The goal is a volume per atom of 15.81 Å³ for AuPt (WC type), with a tolerance of 0.01 Å³, and the setting we vary is the strain along [0001] under uniaxial stress. Each run is an MS2 calculation in VASP 6.6.1. We can only run the calculation at a fixed set of settings, namely -1, -0.5, 0, +0.5 and +1 %.

So first we try -0.5 %. That gives 15.84 Å³.
The current value is too high. It is known that stretching a crystal usually gives it more volume. Following that, the next setting is -1 %, with a result of 15.81 Å³.
That's close enough to 15.81 Å³: -1 % gives 15.81 Å³, and we needed two runs.